Search among crystals that contain rhenium for a target volume per atom

Among 8 crystals that contain rhenium, one with a volume per atom of 25.8 Å³ ± 0.3 Å³ is to be found. rev-vdW-DF2 calculations in VASP 6.6.1 are made for one candidate at a time. The table below gives the known mean atomic mass of every candidate.

| candidate | mean atomic mass (u) |
|---|---|
| ReSnSe4 (P-6m2) | 103.5 |
| NbReSe4 (P-6m2) | 99.2 |
| ReSeS (P-3m1) | 99.1 |
| ReSnS4 (P-6m2) | 72.2 |
| ReWS4 (P-3m1) | 83.0 |
| ReMo3Te4Se4 (Pm) | 108.4 |
| ReSnTe4 (P-6m2) | 135.9 |
| NbReTe4 (P-6m2) | 131.6 |

Among crystals that contain rhenium, a higher mean atomic mass has mostly been found together with a larger volume per atom in earlier results. The choice of the next candidate was guided by this.

The search is started with ReSnTe4. Its volume per atom is found to be 28.3 Å³.

Too high a value is found, so the search moves to a lower mean atomic mass. For NbReTe4, with 131.6 u, 25.9 Å³ is obtained.

Since the result lies within the tolerance of the target, the search among the crystals is ended here, after two runs.